For Ga2AsP (Cmm2), the strain along [100] under uniaxial stress is varied until the minimum direct gap is within 0.01 eV of 0.95 eV. The runs use PBEsol in ABINIT 10.8.3. No runs can be made at settings other than -3, -2, -1 and 0 %.

The initial run is at 0 %. It gives 1.06 eV.

The first run used the setting at one end of the range. Its value was too high. Only settings on one side are left, so −1 % is next. It gives 1.04 eV.

Since the last step fell short of the target, the next setting is −2 %. The result is 1.00 eV.

The last two runs define a straight line that meets the target at about −3.2 %. Running at the nearest available setting, −3 %, gives 0.95 eV.

This run is within the tolerance. No further settings are tried.